Screening crystals of space group Immm for a target formation energy

The question is which of 13 crystals of space group Immm has a formation energy of -1.112 eV/atom, within 0.050 eV/atom. I answer it by calculating the candidates one after another with PBE in VASP 6.6.1. Here is the mean atomic mass of every candidate, known in advance.

| candidate | mean atomic mass (u) |
|---|---|
| YFe4Co2Sn6 | 87.9 |
| Y3Ga8CoRh2 | 77.8 |
| Hf2GeO6 | 58.4 |
| ZrTi6MoS16 | 41.1 |
| PrHoNi2P4 | 68.4 |
| Mn3Co4Ge4 | 62.8 |
| TbAl6Co6 | 51.9 |
| SnBi2Se3 | 128.9 |
| Dy6AlFe2 | 123.7 |
| LaHoMn2Co8 | 73.8 |
| ErFe10Mo2 | 70.6 |
| Sc6Mn6Ga16Os | 65.7 |
| YSc2Al2N5 | 30.3 |

Earlier results for crystals of space group Immm indicate that the formation energy tends to be higher when the mean atomic mass is higher, so I chose candidates with this in mind.

1. The first candidate is Dy6AlFe2, with a formation energy of -0.131 eV/atom.
2. Above target, so the next candidate is Y3Ga8CoRh2, with a lower mean atomic mass of 77.8 u. It gives -0.630 eV/atom.
3. From a linear estimate over the last two runs, the mean atomic mass should be about 33.5 u. The closest remaining candidate is YSc2Al2N5 at 30.3 u, which gives -1.369 eV/atom.
4. Drawing a straight line through the two latest results suggests a mean atomic mass of roughly 46.8 u. The closest remaining crystal is TbAl6Co6, at 51.9 u, which yields -0.430 eV/atom.
5. A straight line through the last two results puts the target at a mean atomic mass of about 36.2 u. Of the remaining candidates, ZrTi6MoS16 comes nearest (41.1 u), and it gives -1.093 eV/atom.

This is the crystal I was looking for, so the search ends after five runs.